This search goes through 12 crystals of space group P-43m to find one with an elastic constant C12 of 92 GPa, within 3 GPa. The elastic constant C12 is calculated with MACE-MPA-0 in MACE 0.3.16, one candidate at a time. From earlier calculations we already know the volume per atom of each candidate. The table lists them.

| candidate | volume per atom (Å³) |
|---|---|
| Na3CuCl4 | 27.78 |
| GaB3P4 | 13.46 |
| InB3P4 | 14.79 |
| Ga3In5Au4 | 23.22 |
| Mg3Pd3P4 | 19.39 |
| Si7Sn | 22.22 |
| Au4SO | 20.87 |
| In4Sb3P | 33.54 |
| Na3LiI4 | 42.76 |
| GdY3Ni4Sb4 | 21.71 |
| Rb4HfSe4 | 37.52 |
| Nb2Cd3Bi4 | 31.78 |

Earlier results for crystals of space group P-43m show that those with a larger volume per atom mostly have a lower elastic constant C12. We can use this to guide the choice. To start, we calculate Na3LiI4 and obtain 12 GPa. This is too low, so a crystal with a smaller volume per atom is taken next: Mg3Pd3P4, with 19.39 Å³. It gives 73 GPa. That falls short, so the next candidate is GaB3P4, with a smaller volume per atom of 13.46 Å³. Its result is 95 GPa. This crystal matches the target, which ends the search after three runs.